Among 10 crystals that contain arsenic, we search for one with a band gap of 0.784 eV, within 0.050 eV. Candidates are calculated one at a time with G0W0@PBE in ABINIT 10.8.3. The crystal structures were relaxed beforehand with PBE.

Known values of the mean atomic mass for the candidates:

\begin{tabular}{lr}
\hline
candidate & mean atomic mass (u) \\
\hline
Al3As2P (P3m1) & 43.6 \\
AlSb2AsP2 (P3m1) & 67.9 \\
Al2InAsP2 (P3m1) & 50.9 \\
NaMgAs (P4/nmm) & 40.7 \\
CaMgAsI (Pmm2) & 66.6 \\
Li3As (P6/mmm) & 23.9 \\
Al2GaAs2P (P3m1) & 50.8 \\
RuAs2 (Pnnm) & 83.6 \\
K2Ca2SbAs (P4mm) & 59.2 \\
Al2BSb2As (P3m1) & 63.9 \\
\hline
\end{tabular}

Among crystals that contain arsenic, a higher mean atomic mass has mostly gone with a smaller band gap in earlier results. The search uses this as a guide.

1. The band gap of Al2GaAs2P, the first candidate, comes out as 1.792 eV.
2. The result is too high. Next is AlSb2AsP2, whose mean atomic mass is higher (67.9 u), giving 0.850 eV.
3. Too high, so we move to a higher mean atomic mass: RuAs2, with 83.6 u, gives 0.814 eV.

The result is within tolerance, and the search ends with this crystal after three runs.